### Selecting one of the crystals of three elements by its longitudinal speed of sound

MACE-MPA-0+D3(BJ) calculations in MACE are run on 10 crystals of three elements, one at a time, until one shows a longitudinal speed of sound of 4.7 km/s within 0.2 km/s. From earlier calculations, the candidates have the following mean nearest-neighbour distances:

| candidate | structure | mean nearest-neighbour distance (Å) |
|---|---|---|
| ScInO3 | R-3 | 2.0892 |
| Zn5TeC2 | P-62m | 2.1010 |
| Al3PN2 | Imm2 | 1.9770 |
| ZrSi3O8 | P2/m | 1.8146 |
| Ce3HfO8 | C2/m | 2.2610 |
| Mg4Zn3O7 | R-3m | 2.1162 |
| Sc3AlN4 | Cmmm | 2.1658 |
| ZrPdSn | half-Heusler | 2.7372 |
| Ce3TiO8 | C2/m | 2.1970 |
| CaMg2As2 | P-3m1 | 2.7131 |

Earlier calculations on crystals of three elements show mean nearest-neighbour distances and longitudinal speeds of sound mostly moving in opposite directions: a larger mean nearest-neighbour distance tends to come with a lower longitudinal speed of sound. The search relies on this. For Al3PN2, the first candidate, the calculated longitudinal speed of sound is 9.1 km/s. To bring the value down, the next choice has a larger mean nearest-neighbour distance: CaMg2As2, with 2.7131 Å, giving 5.6 km/s. The value is too high. Moving to a larger mean nearest-neighbour distance, we take ZrPdSn, whose mean nearest-neighbour distance is 2.7372 Å, and obtain 4.8 km/s. With this result, the crystal fits the target of 4.7 km/s, and no further candidates are needed. The search took three runs.